# Lattice parameter c of ScInN2 (R-3m) as a function of pressure

The search determines the pressure at which the lattice parameter c of ScInN2 (R-3m) reaches 15.404 Å to within 0.010 Å, using LDA calculations in VASP 6.6.1. The runs are restricted to 0, 2, 4 and 8 GPa.

Initially, at 2 GPa, the value is 15.373 Å. It is known that pressure usually shortens the lattice parameters. As the value obtained so far is too low, 0 GPa is chosen next and yields 15.426 Å. Neither 0 GPa nor 2 GPa, adjacent among the available settings, gives a result within the tolerance of the target value, although the target of 15.404 Å lies between them. The best available is 0 GPa, at 15.426 Å. The straight line joining the two results meets the target at about 0.8 GPa.